Using the unnamed code with PBEsol, we determine the uniaxial strain along x at which the pressure of Au (fcc) comes to -2.4 GPa, allowing a tolerance of 0.5 GPa. Runs are limited to -3.72, -2.17, -0.57 and +1.25 %, and no intermediate settings are available.

The initial calculation at -2.17 % yields 4.1 GPa.

So far the value is too high. It is known that stretching a crystal lowers the pressure in it. The search therefore moves to -0.57 %, which gives 1.0 GPa.

From the last two runs, a linear estimate puts the target at roughly +1.2 %. The run at +1.25 %, the nearest available setting, gives -2.1 GPa.

The target value is thus reached within the tolerance, and the search ends at this point.

A summary of these runs, in the order in which they were performed, is given in the following table.

\begin{tabular}{lr}
\hline
strain (\%) & pressure (GPa) \\
\hline
-2.17 & 4.1 \\
-0.57 & 1.0 \\
1.25 & -2.1 \\
\hline
\end{tabular}